Selection of a crystal with a given minimum direct gap from a set of crystals of three elements

The task is to identify which of 12 crystals of three elements has a minimum direct gap of 2.971 eV within 0.200 eV. Candidates are calculated one after another with PBEsol+D3(BJ), using Quantum ESPRESSO 7.5. The crystal structures were relaxed beforehand with r2SCAN. Known values of the mean atomic mass are collected for every candidate in the table below.

```
candidate,structure,mean atomic mass (u)
Ga2AsP,P-4m2,61.3
SrBi2O6,P-31m,66.8
Cd4SeS3,P-43m,78.1
MgGeAs2,I-42d,61.7
Al4CO4,Cmc2_1,20.4
Al2AsP,P-4m2,40.0
MgZn5Te6,Pmm2,93.1
K2SnBr6,P2_1/c,75.1
CaSO4,Cmcm,22.7
NaMgSb,P4/nmm,56.4
MgSiAs2,I-42d,50.6
RbAsF6,R-3,34.3
```

In earlier results for crystals of three elements, the mean atomic mass and the minimum direct gap mostly change in opposite directions. This relation, limited to crystals of three elements, served as a guide in the search.

For RbAsF6, the first candidate, the minimum direct gap is calculated to be 5.551 eV. This result is too high, so a crystal with a higher mean atomic mass is taken next: MgGeAs2, with a mean atomic mass of 61.7 u. It gives 0.685 eV. From a linear estimate, a mean atomic mass of about 48.8 u is expected to give the target. The calculation is therefore performed for MgSiAs2 (50.6 u), the closest remaining candidate, giving 1.117 eV. With the result below the target, Al2AsP is selected next for its lower mean atomic mass of 40.0 u. This yields 1.327 eV. The search for a crystal with 2.971 eV was ended after four runs. The results indicate that such a crystal should have a mean atomic mass between 34.3 u and 40.0 u, yet the untried candidates all lie outside this range. The closest result is that of Al2AsP, 1.327 eV.